### On the choice of pressure that gives Tl3AsS3 (R3m) a desired mean nearest-neighbour distance

We ask what pressure brings the mean nearest-neighbour distance of Tl3AsS3 (R3m) to 2.5506 Å, allowing a deviation of 0.0020 Å. The answer is sought through calculations with r2SCAN in VASP. Runs are possible at no settings other than 0, 2, 4 and 6 GPa, so the question can be answered only to within the spacing of this set.

A first calculation at 0 GPa yields 2.5959 Å.

It is known that pressure usually brings the atoms closer together. With the current value too high, this fixes the side on which the search must continue, and the run with 4 GPa returned 2.5668 Å.

The last two runs, joined by a straight line, suggest that the target is reached at about 6.2 GPa. We therefore take 6 GPa, the nearest setting, and obtain 2.5519 Å.

With this value inside the tolerance, the search comes to an end.